**Finding the pressure that gives ZrCl4 (P2/c) the wanted minimum direct gap**

We want to find the pressure that brings the minimum direct gap of ZrCl4 (P2/c) to 3.69 eV, within 0.03 eV. The minimum direct gap is calculated with r2SCAN+D3(BJ), using GPAW. The available settings are limited to 0, 1.5, 3 and 6 GPa, and no runs are possible between or beyond them.

The search begins at 0 GPa. The result is 3.99 eV. The starting setting sat at the edge of what is available, and the value it produced is too high. That leaves only settings on one side. Running 1.5 GPa next gives 3.80 eV. A linear estimate from the last two runs puts the target at about 2.4 GPa. We run the nearest available setting, 3 GPa, and get 3.67 eV. That is within the accepted range of the target, so the search finishes here.